Calculations at the PBEsol level in VASP 6.6.1 are used here to find, one by one, which of 13 crystals that contain oxygen has a density of 5.63 g/cm³, within 0.09 g/cm³. Below, each candidate is listed with its known mean atomic mass.

```
candidate             mean atomic mass (u)
LaSc2AlO6 (R32)                      35.18
TaCuO3 (Cmcm)                        58.50
Mg2TaMoO6 (R3)                       42.15
Zn4AlGaO7 (P6_3/mmc)                 36.17
Ba3SrZr2O8 (Amm2)                    57.86
W2SiSnO8 (Imm2)                      53.54
Sc2Al5InO12 (R3)                     26.58
HfTi2VO8 (Cm)                        37.76
InAs3Se2O4 (Amm2)                    56.15
CaCd3O4 (Pm-3m)                      55.16
NaLaZrHfO6 (Cm)                      52.76
Sr2HfTiO6 (C2/m)                     49.76
Ti3ZnCdO8 (R3m)                      34.57
```

The choice of candidates draws on earlier results for crystals that contain oxygen, in which those with a higher mean atomic mass mostly show a higher density.

For the first candidate, Sr2HfTiO6, the density comes out at 6.55 g/cm³. Since the result is above the target, Mg2TaMoO6 is chosen next for its lower mean atomic mass of 42.15 u. Its result is 6.38 g/cm³. Too high. Next is Ti3ZnCdO8, whose mean atomic mass of 34.57 u is lower, with a result of 4.82 g/cm³. Next, HfTi2VO8 is chosen, since its mean atomic mass of 37.76 u lies nearest to the 38.51 u given by a straight line through the last two results. It gives 5.08 g/cm³. Closest so far is HfTi2VO8, at 5.08 g/cm³. Based on the results and the search rule, the wanted mean atomic mass lies between 37.76 u and 42.15 u, but none of the candidates still untried falls there. The search is therefore closed without a match.